We seek the pressure for which the calculated lattice parameter c of Zr2HfGeO8 (Amm2) equals 10.50 Å within 0.01 Å. All runs use PET-OMat-S+D3(BJ) in UPET. Only the settings 0, 1.5, 3, 4.5 and 6 GPa can be computed.

A first calculation at 0 GPa gives 10.70 Å. The value so far is too high. Since pressure usually shortens the lattice parameters, the next setting is 3 GPa, which gives 10.59 Å.

The last two results, joined by a straight line, meet the target at about 5.5 GPa. At 6 GPa, the available setting closest to this, the result is 10.50 Å. The run at 6 GPa gives 10.50 Å, close enough to 10.50 Å. The search ends here after three runs.

The following table gives the runs in the sequence in which they were carried out.

| pressure (GPa) | c (Å) |
|---|---|
| 0 | 10.70 |
| 3 | 10.59 |
| 6 | 10.50 |